CsCdI2Br (Pmmm): determination of the strain along [010] under uniaxial stress that yields a target minimum direct gap

It is to be determined at which strain along [010] under uniaxial stress the minimum direct gap of CsCdI2Br (Pmmm) reaches 1.305 eV, within 0.004 eV. This is answered by calculations with PBEsol in VASP. Only the settings -1.2, 0, +1.2 and +2.4 % are available for runs.

Starting at -1.2 %, the first result is 1.387 eV. With the first run made at a limit of the range and its value too high, settings on only one side are left for consideration. +1.2 % is selected next. The result is 1.331 eV. From a linear estimate based on the last two results, the target is expected near +2.3 %. The closest setting that can be used is +2.4 %, where 1.306 eV is obtained. This result is accepted as within the tolerance, and the search is concluded.